Search among crystals that contain tin for a given maximum zone-centre phonon frequency without LO shift

The question is which of 12 crystals that contain tin has a maximum zone-centre phonon frequency without LO shift of 411 cm⁻¹, within 20 cm⁻¹. The maximum zone-centre phonon frequency without LO shift is calculated with PET-OMat-S+D3(BJ) in UPET, one candidate after the other. Candidates and their known mean atomic mass:

| candidate | structure | mean atomic mass (u) |
|---|---|---|
| HgSnSe2 | Cm | 119.31 |
| CdCu2SnTe4 | I-42m | 108.58 |
| Si2Ge3Sn | Imm2 | 65.46 |
| CdCu2SnSe4 | I-42m | 84.26 |
| Cs6ZnSnSe6 | Cm | 103.96 |
| SnO2 | P4_2/nmc | 50.24 |
| Si7SnC8 | R3m | 25.71 |
| Sn4Se7S | Cm | 88.31 |
| Sn4SeS7 | P3m1 | 64.85 |
| Cu2SnPbSe4 | I-4 | 96.11 |
| Hf2SnSe3S3 | Cm | 89.86 |
| CdAu2SnS4 | I-42m | 94.16 |

Earlier results for crystals that contain tin show that those with a higher mean atomic mass mostly have a lower maximum zone-centre phonon frequency without LO shift. This guides the choice.

The first candidate is Hf2SnSe3S3. Its maximum zone-centre phonon frequency without LO shift comes out as 308 cm⁻¹.

This is too low. So a crystal with a lower mean atomic mass is next: CdCu2SnSe4, with 84.26 u. It gives 229 cm⁻¹.

The result for CdCu2SnSe4 moved away from the target, against the rule of thumb. So mean atomic mass is not all that counts. The search goes on. Since the result is too low, the search moves to a lower mean atomic mass. The candidate Si2Ge3Sn, whose mean atomic mass is 65.46 u, gives 398 cm⁻¹.

The search is complete. This is the crystal it was looking for.